Question for this entry: at which biaxial strain in the (0001) plane does the volume per atom of GaBO3 (R-3c) come to 8.79 Å³ (within 0.03 Å³)? I answer it with PET-OMat-S runs in UPET. Runs are possible at -3, -1.5, 0, +1.5 and +3 % and at no other setting.

At 0 % the result is 8.93 Å³. So far the result is too high. I know that stretching a crystal usually gives it more volume, so the next setting to try was -1.5 %. It gave 8.78 Å³. This is within tolerance, so the search ends after two runs.